For Si3GeO8 (C2/m), the biaxial strain in the (001) plane was sought at which the minimum direct gap equalled 3.417 eV to within 0.020 eV. The minimum direct gap was calculated with PBEsol using VASP. No settings other than 0, +0.8, +1.6 and +2.4 % could be used for the runs.

Starting at 0 %, the calculation gave a value of 3.704 eV. Because the opening run sat at an extreme of the range and its result exceeded the target, the search continued from the one side left open. Setting +0.8 % was tried next and yielded 3.563 eV.

The last two results, joined by a straight line, pointed to roughly +1.63 %. Since +1.6 % was the nearest available setting, the run was made there, giving 3.428 eV. The value was within the tolerance, so the search concluded after three runs.